## Tuning the effective hole mass of LiBr (wurtzite) by pressure

I now ask what pressure brings the effective hole mass of LiBr (wurtzite) to 1.02 mₑ, allowing a tolerance of 0.01 mₑ. To find out, I carried out a series of r2SCAN calculations in GPAW 26.7.0. The available data are limited to the settings 0, 1.5, 3 and 4.5 GPa.

At 0 GPa, the starting point, the result is 1.16 mₑ. I began at one end of the range of settings, and the result there was too high. All remaining candidates lie on the opposite side, so the second run uses 1.5 GPa. It gives 1.08 mₑ. On a linear estimate from the last two runs, the target lies at about 2.6 GPa. The next run was therefore at 3 GPa, which is as close as the settings allow, and it gives 1.02 mₑ. The result falls within the tolerance, and three runs were enough to reach it.